# Selecting among crystals with the Heusler structure by Debye temperature

Among 8 crystals with the Heusler structure, one with a Debye temperature of 286.38 K is wanted, to within 20.00 K. The Debye temperature is obtained for each candidate in turn with r2SCAN, using VASP. Earlier calculations provide the mean nearest-neighbour distance of every candidate, as listed in the following table.

```
candidate,mean nearest-neighbour distance (Å)
TiRu2Sn,2.709
TaAlFe2,2.540
Ni2AgGe,2.560
NbAlFe2,2.543
VAlFe2,2.450
V2FeW,2.568
Cs2BrCl,3.670
TiNbRu2,2.699
```

Earlier results for crystals with the Heusler structure show that those with a larger mean nearest-neighbour distance mostly have a lower Debye temperature. This trend, which holds for crystals with the Heusler structure, guides the choice of candidates.

The search starts with VAlFe2, which gives 710.37 K. Too high, so the search moves to a larger mean nearest-neighbour distance. Cs2BrCl, at 3.670 Å, yields 147.81 K. This is too low, so the next candidate has a smaller mean nearest-neighbour distance: TiRu2Sn, with 2.709 Å. It gives 463.08 K. The search was closed after three runs without a match. On the results so far and the rule guiding the search, the crystal sought should have a mean nearest-neighbour distance between 2.709 Å and 3.670 Å, yet none of the untried candidates falls within that interval. The closest value found was that of Cs2BrCl, at 147.81 K.